The thickness of a film with (110) faces that gives V2CN (P4/mmm) a chosen density of states near the Fermi level

The task is to find the thickness of a film with (110) faces that brings the density of states near the Fermi level of V2CN (P4/mmm) to 0.72 states/eV per atom, within 0.02 states/eV per atom. Each run uses PBE in VASP. Only the settings 4.1, 6.2, 8.3 and 10.3 Å are available for this search.

The search begins at 8.3 Å, which yields 0.81 states/eV per atom. The result lies above the target. A second run at 4.1 Å shows the direction and gives 1.02 states/eV per atom. That step led away from the target, so the search turns to 10.3 Å and obtains 0.71 states/eV per atom. This meets the target of 0.72 states/eV per atom within the tolerance, so no further run follows.